Among 9 crystals that contain iodine, we look for one whose minimum direct gap lies within 0.04 eV of 1.84 eV. The calculations use SIESTA at the LDA level, one candidate at a time. Structural relaxation was carried out separately, using PBE+D3(BJ), before the properties were calculated. The candidates, with their known values of mean atomic mass, are as follows.

| candidate | mean atomic mass (u) |
|---|---|
| BiSeI (Pnma) | 138 |
| Sb4Se3SI4 (Pm) | 105 |
| HfTiI8 (P2) | 124 |
| SI2O6 (C2/c) | 42 |
| LiInPI (R3m) | 70 |
| ZrHfI2N2 (R3m) | 92 |
| SbSI (Pnma) | 94 |
| Ta3SeI7 (P6_3mc) | 137 |
| CdI2O6 (P2_12_12_1) | 51 |

For crystals that contain iodine, earlier calculations indicate that a smaller minimum direct gap mostly accompanies a higher mean atomic mass. The candidates are ranked accordingly.

We begin with Ta3SeI7, which gives 0.58 eV. The result lies below the target. We therefore move to a lower mean atomic mass and try LiInPI (70 u), which gives 0.88 eV. As the value falls short of the target, a crystal with a lower mean atomic mass is chosen next. This is SI2O6, at 42 u, and the result is 1.86 eV. As this falls within the tolerance, the search ends with this crystal after three runs.